**Thickness of a hydrogen-capped film with (110) faces as a means of setting the electron affinity of Si (diamond)**

The following runs, performed with LDA in CP2K 2026.2, seek the thickness of a hydrogen-capped film with (110) faces that brings the electron affinity of Si (diamond) to 3.82 eV, with a tolerance of 0.02 eV. Calculations are available only at the following settings: 5.8, 9.7, 13.6 and 17.4 Å.

A first calculation at 13.6 Å returns 3.76 eV. The value is too low, and one run alone does not indicate how the setting should change. A second calculation at 9.7 Å yields 3.66 eV. As the last step increased the distance from the target, the direction is reversed and a run at 17.4 Å follows. It yields 3.81 eV. With this result inside the tolerance, the search is complete after three runs.

The runs described above are listed below in the order in which they were carried out.

| thickness (Å) | electron affinity (eV) |
|---|---|
| 13.6 | 3.76 |
| 9.7 | 3.66 |
| 17.4 | 3.81 |